### Finding the strain along [0001] under uniaxial stress that gives ZnBeS2 (R3m) the wanted mean nearest-neighbour distance

Here's a search for the strain along [0001] under uniaxial stress at which ZnBeS2 (R3m) has a mean nearest-neighbour distance of 2.1551 Å (tolerance 0.0005 Å). All runs are PBEsol, done in VASP. Keep in mind that runs are only possible at 0, +0.5, +1 and +1.5 %, so the answer has to be one of those settings.

First run: +1 %, giving 2.1582 Å. The value so far is too high. Since stretching a crystal usually moves its atoms apart, the next setting to try is 0 %, which gave 2.1517 Å.

Going by a straight line through the previous two points, the target should be near +0.52 %. At +0.5 %, the nearest setting on offer, the result is 2.1548 Å. That meets the target: +0.5 % gives 2.1548 Å, against 2.1551 Å, after three runs.